Selection of crystals that contain nitrogen by bulk modulus

The search seeks, among 14 crystals that contain nitrogen, one with a bulk modulus of 253.48 GPa to within 7.00 GPa, calculating each candidate in turn with optB88-vdW in VASP 6.6.1. For each candidate, the volume per atom from earlier calculations is as follows.

| candidate | structure | volume per atom (Å³) |
|---|---|---|
| BN | P-6m2 | 8.89 |
| Al4PN3 | P-43m | 12.78 |
| ZrN | rock salt | 12.13 |
| InN | wurtzite | 15.99 |
| YN | rock salt | 14.66 |
| AlN | P-6m2 | 12.22 |
| InN | rock salt | 13.00 |
| BN | wurtzite | 5.96 |
| B4PN3 | P-43m | 7.40 |
| ScN | rock salt | 11.43 |
| V2CN | P-6m2 | 10.36 |
| TiN | rock salt | 9.56 |
| GaN | P-6m2 | 13.81 |
| HfN | rock salt | 11.64 |

In earlier results for crystals that contain nitrogen, those with a larger volume per atom mostly showed a lower bulk modulus. Candidates are chosen with this in mind.

Starting with Al4PN3, the result is 151.54 GPa. Since the value is too low, TiN follows, with its smaller volume per atom of 9.56 Å³. The result is 283.21 GPa. The last two results, joined by a straight line, point to a volume per atom near 10.29 Å³. Among those left, V2CN at 10.36 Å³ is closest, and it gives 256.69 GPa. This crystal is therefore the one sought, and the search ends.